**Finding a target band gap among crystals of space group I4_1/amd**

The task is to find which of 13 crystals of space group I4_1/amd has a band gap of 3.563 eV, within 0.100 eV. We calculate the band gap for one candidate at a time with PBEsol in VASP. Earlier calculations give the mean nearest-neighbour distance for each of the candidates, as listed below.

```
candidate  mean nearest-neighbour distance (Å)
ZrS2                                      2.53
GdNbO4                                    1.92
AgSbS2                                    2.71
Mn2ZnO4                                   1.92
Ti2C                                      2.08
TiNb                                      2.80
SrLi4N2                                   2.06
Mg2NF                                     2.12
HfZnN2                                    2.18
SnSiO4                                    1.71
HfSiO4                                    1.71
NaBiTe2                                   3.11
Ru2N                                      2.02
```

Earlier results for crystals of space group I4_1/amd show that those with a larger mean nearest-neighbour distance mostly have a smaller band gap. We use this to guide the choice.

First we calculate AgSbS2 and get 0.000 eV. Since the result is too low, the next candidate should have a smaller mean nearest-neighbour distance. We take HfSiO4 (1.71 Å) and get 5.324 eV. Too high. We pick HfZnN2, whose mean nearest-neighbour distance is larger at 2.18 Å, and obtain 0.975 eV. The value is below the target, so we go to a smaller mean nearest-neighbour distance. GdNbO4, with 1.92 Å, gives 3.600 eV. This crystal meets the target of 3.563 eV within the tolerance, so we stop after four runs.